Which biaxial strain in the (001) plane gives RbTl5BrCl5 (Pmmm) the volume per atom we want?

The task is to find the biaxial strain in the (001) plane at which RbTl5BrCl5 (Pmmm) has a volume per atom of 35.05 Å³, within 0.04 Å³. I use PET-OMat-S in UPET for the calculations. Keep in mind that the calculations cover just -2.4, -1.6, -0.8 and 0 %. Values in between were not computed.

I begin with -1.6 %, which yields 35.33 Å³. The current result is too high. I use the fact that stretching a crystal usually gives it more volume to choose the side, and run -2.4 %. The result is 35.04 Å³. This is within the tolerance of the target, so I stop here after two runs.